### Tuning the band gap of InS (Pnnm) by share of In replaced by Ga

We looked for the share of In replaced by Ga at which InS (Pnnm) has a band gap of 1.29 eV, to within 0.06 eV, using WC in Quantum ESPRESSO 7.5. The crystal structures had been relaxed with PBEsol before these calculations. Only the settings 0, 25, 50, 75 and 100 % were available for the runs.

Starting at 25 %, we obtained 1.06 eV. The value fell short of the target. To find the direction, we added a run at 50 % and obtained 1.29 eV. With that, the target was met and the search was closed.